Ba2HfTiO6 (P4/mmm): finding the biaxial strain in the (001) plane that gives the wanted density

We calculate the density of Ba2HfTiO6 (P4/mmm) with PET-OMAD-S+D3(BJ) in UPET 0.3.1 at several values of the biaxial strain in the (001) plane, and stop when it reaches 7.51 g/cm³ within 0.02 g/cm³. At present the workflow accepts just the settings 0, +1, +2 and +3 %.

The first result is 7.39 g/cm³, at +1 %. The result so far is too low. Since stretching a crystal usually lowers its density, the search moves to 0 %, which gives 7.50 g/cm³. With 7.50 g/cm³ at 0 %, we reach the target after two runs.